### Search over share of As replaced by Sb for a set Debye temperature of GaAs (zinc blende)

The question is which share of As replaced by Sb brings the Debye temperature of GaAs (zinc blende) to 306.3 K, within 5.0 K. Calculations with PET-OMat-S in UPET 0.3.1 answer it. The available settings are 0, 25, 50, 75 and 100 %. No others can be run.

The search starts at 75 %. The result is 258.0 K. This undershoots the target. A second setting, 25 %, tests the direction. The result is 294.4 K. A straight line through the last two runs reaches the target near 9 %. The nearest available setting is 0 %. It gives 317.0 K. The results for 0 % and 25 % straddle 306.3 K. These settings are neighbours. Neither result is close enough. 0 % gives the nearest value, 317.0 K. A straight line between the two results meets the target near 12 %.